Using MACE with MACE-MPA-0, we vary the biaxial strain in the (001) plane for Ti2ZnPd (P4/mmm) until its density comes to 7.009 g/cm³, within 0.007 g/cm³. Runs are possible only at -1, 0, +1 and +2 %, so the answer is limited to these settings.

The first run, at 0 %, gives 7.052 g/cm³. The current result is too high, and stretching a crystal usually lowers its density. The search accordingly continues with +2 % and obtains 6.959 g/cm³. A linear estimate from the last two runs puts the target near +0.9 %. We run at +1 %, the closest available setting, and obtain 7.006 g/cm³. This is within the tolerance, so the search stops here.